The question now is which of 10 crystals of space group P-3m1 has a maximum zone-centre phonon frequency without LO shift of 292.0 cm⁻¹, to within 20.0 cm⁻¹. I calculate the maximum zone-centre phonon frequency without LO shift with PET-OMat-S in UPET, one candidate at a time. The table below lists the bulk modulus of every candidate, taken from earlier calculations.

```
candidate   bulk modulus (GPa)
NbMnP2                   139.4
VWN2                     349.6
Al3Co2                   136.1
MgPb2SeS2                 54.1
Co2NiGe6                 126.1
Hf8Al4CN3                146.3
HfTi2CN2                 246.9
MnCo2RuSi2               206.1
BaCaLi2As2                40.3
Cu5AuSn6                  72.3
```

Among crystals of space group P-3m1, a higher bulk modulus has mostly gone with a higher maximum zone-centre phonon frequency without LO shift in earlier results, so I let that steer the search. My first choice is Al3Co2, with a result of 375.2 cm⁻¹. Since the value lies above the target, I choose a crystal with a lower bulk modulus. This is Cu5AuSn6 (72.3 GPa), which gives 218.3 cm⁻¹. From a linear estimate based on the last two results, the target should lie near a bulk modulus of 102.3 GPa. The closest remaining candidate is Co2NiGe6 (126.1 GPa). It gives 254.3 cm⁻¹. This is where the search ends without a match. The rule and the results both point to a bulk modulus between 126.1 GPa and 136.1 GPa, and no untried candidate has one there. The nearest result belongs to Co2NiGe6, at 254.3 cm⁻¹.